The question here is at which biaxial strain in the (0001) plane the volume per atom of LaPd5 (P6/mmm) reaches 18.46 Å³, within 0.07 Å³. Calculations with PBE in VASP are used to answer it. Calculations can be run only at the following settings: -3, -1.5, 0, +1.5 and +3 %.

Starting at 0 %, the calculation gives 18.83 Å³. With the result too high, the choice of the next setting follows from the fact that stretching a crystal usually gives it more volume. Running -1.5 % gives 18.49 Å³. The value falls within the tolerance of the target, which completes the search in two runs.